Among 12 crystals that contain carbon, a crystal with an effective electron mass of 0.786 mₑ, within 0.100 mₑ, was sought. The effective electron mass was calculated for one candidate at a time with GFN1-xTB in tblite. The structures used in these calculations had previously been relaxed with PBE.

The table below lists the minimum direct gap of each candidate as known from earlier calculations.

```
candidate        minimum direct gap (eV)
Si6GeC7 (R3m)                      2.976
Si7PbC8 (P3m1)                     2.296
Si6SnC7 (I-4m2)                    2.007
TiSi4C5 (R3m)                      0.903
HfSi4C5 (R3m)                      1.567
Si7GeC8 (P3m1)                     2.872
Si7SnC8 (P3m1)                     2.482
ZrSi6C7 (R3m)                      1.189
Si6PbC7 (R3m)                      2.418
ZrSi4C5 (R3m)                      1.241
Si7SnC8 (Cm)                       2.478
Si5SnC6 (P3m1)                     2.730
```

The choice of candidates relied on earlier results for crystals that contain carbon, in which the effective electron mass is mostly smaller where the minimum direct gap is larger.

For Si6GeC7, the first candidate, the calculated effective electron mass is 0.524 mₑ.

Since the value falls short of the target, Si7GeC8 was taken next because of its smaller minimum direct gap of 2.872 eV. The result is 0.495 mₑ.

Against the rule of thumb, Si7GeC8 lies further from the target. Other factors than the minimum direct gap evidently matter. The search continues. To raise the result, a candidate with a smaller minimum direct gap was selected: Si5SnC6, with 2.730 eV. It gives 0.767 mₑ.

The result matches the target of 0.786 mₑ within the tolerance, so this is the crystal sought.